Aim: find the biaxial strain in its plane at which WTe2 (single layer) has an ionisation energy of 4.631 eV, within 0.005 eV. Calculations with PBE in CP2K. The calculations can be done at -0.8, 0, +0.8 and +1.6 % and at no other settings.

Initial setting 0 %. Result: 4.595 eV. With the value too low and only one run so far, the next run is at +1.6 %. It gives 4.665 eV.

From a linear estimate through the last two points, the target lies at about +0.82 %. The nearest setting available is +0.8 %, which gives 4.629 eV. The target was 4.631 eV, and this result is within tolerance. Done.